The task was to find the biaxial strain in the (11-20) plane that brought the static permittivity of LaAlO3 (R-3c) to 27.99, within 0.30. Each run was an LDA calculation done in VASP. We could only run calculations at 0, +1, +2 and +3 %, so we limited the search to these settings.

At 0 %, the first calculation gave 25.22. We had started at one end of the range, and the result there was already too low. Because no setting lay further out on that side, the search could only continue in the other direction. The next run used +2 % and returned 27.97. This was within the tolerance, so the search stopped here.